Target: ionisation energy of 5.795 eV, within 0.040 eV, among 13 films that contain tellurium. Method PBE, program VASP, one candidate per run. From earlier calculations, the band gap is available for every candidate. These values are tabulated below.

| candidate | crystal structure | film | band gap (eV) |
|---|---|---|---|
| Cd2TeSe(11-20) | P3m1 | 6.8 Å | 1.65 |
| MgCd2Te3(11-20) | P3m1 | 4.7 Å | 2.20 |
| Cd3Hg2Te4Se(100) | I-4m2 | 9.3 Å | 0.88 |
| LiInTe2(11-20) | P3m1 | 4.6 Å | 2.06 |
| PbTe(001) | rock salt | 9.8 Å | 0.89 |
| Cd5Te3Se2(010) | Cm | 9.1 Å | 1.34 |
| ZnTe(10-10) | wurtzite | 11.3 Å | 1.56 |
| ZnBeTeS(11-20) | R3m | 3.9 Å | 3.12 |
| Mg6Te2SeS3(10-10) | P31m | 12.8 Å | 2.54 |
| InTe(100) | I4/mcm | 8.6 Å | 0.68 |
| AgInTe2(100) | P-42_1m | 14.7 Å | 0.84 |
| CdPbTe2(100) | Pmn2_1 | 4.6 Å | 1.04 |
| Ge2TeS(010) | Cm | 4.0 Å | 1.04 |

In earlier results for films that contain tellurium, the ionisation energy is mostly higher where the band gap is larger. This was taken as a guide for the search among films that contain tellurium.

Starting with InTe(100), an ionisation energy of 5.101 eV is obtained.

Since the result is too low, LiInTe2(11-20) follows, its band gap being larger at 2.06 eV. It gives 5.776 eV.

This crystal is the one sought, and the search ends here.